## Finding the thickness of a film with (110) faces that gives ZnBeO2 (I-42d) its target mean nearest-neighbour distance

We want the thickness of a film with (110) faces at which the mean nearest-neighbour distance of ZnBeO2 (I-42d) comes to 1.6818 Å, give or take 0.0020 Å. Calculations with PET-MAD-S 1.6 in UPET should tell us. Keep in mind that the calculations can only be done at 4.5, 6, 7.5 and 9 Å.

The first run, at 7.5 Å, gives 1.6740 Å. Since the result is too low and a single run gives no direction, we add a run at 4.5 Å, which gives 1.6359 Å. The last step went the wrong way, so the next run is on the other side, at 9 Å. It gives 1.6831 Å. The search ends here, since this is within the tolerance. Total: three runs.